# Search among crystals that contain magnesium for a specified value of the Young's modulus

The task is to identify which of 8 crystals that contain magnesium has a Young's modulus of 38 GPa within 2 GPa. Candidates are calculated one after another with r2SCAN+D3(BJ), using GPAW 26.7.0.

For each candidate, the mean nearest-neighbour distance has been obtained in earlier calculations. These values are collected in the table below.

```
candidate      structure  mean nearest-neighbour distance (Å)
Mg3ICl5             P31m                                2.532
LiMg2Ag          Heusler                                2.850
Mg3HgSe2S2          P3m1                                2.505
MgCl2          CdI2 type                                2.496
Mg2Sn       antifluorite                                2.908
LiMg           CsCl type                                2.944
LiMg2Hg          Heusler                                2.894
Mg2Pb       antifluorite                                2.935
```

For crystals that contain magnesium, a larger mean nearest-neighbour distance has been found in earlier results to go mostly with a higher Young's modulus, and the selection was guided accordingly.

1. A first calculation is performed for Mg2Sn and yields a Young's modulus of 87 GPa.
2. Since the value is too high, the search moves to a smaller mean nearest-neighbour distance. For MgCl2, with 2.496 Å, 37 GPa is obtained.

This crystal is thus the one sought, and no further candidates were calculated. In total, two runs were made.